# Adjusting pressure to reach a set density for B6PN5 (R32)

At which pressure does the density of B6PN5 (R32) come to 2.422 g/cm³, within 0.010 g/cm³? This is determined by calculations with GFN1-xTB in tblite. Calculations are restricted to the settings 0, 1, 2 and 4 GPa.

Starting at 1 GPa, the result is 2.346 g/cm³. Status: the value is too low. It is known that pressure raises the density. Setting 2 GPa lies on the side this indicates, and its result is 2.417 g/cm³. This is within tolerance of the target, and the search ends.